**Tuning the mean nearest-neighbour distance of ZrPtSi (Pnma) by thickness of a film with (001) faces**

For ZrPtSi (Pnma), the thickness of a film with (001) faces is varied until the mean nearest-neighbour distance comes to 2.578 Å within 0.001 Å. Method: PBE, program: Quantum ESPRESSO 7.5. Calculations can be carried out at 3.8, 7.6, 11.4 and 15.2 Å and at no other settings.

The first run is made at 11.4 Å. Result: 2.575 Å.

Too low, but one run does not show which way to go. At 15.2 Å, 2.578 Å is obtained.

This is within the tolerance, and the search ends.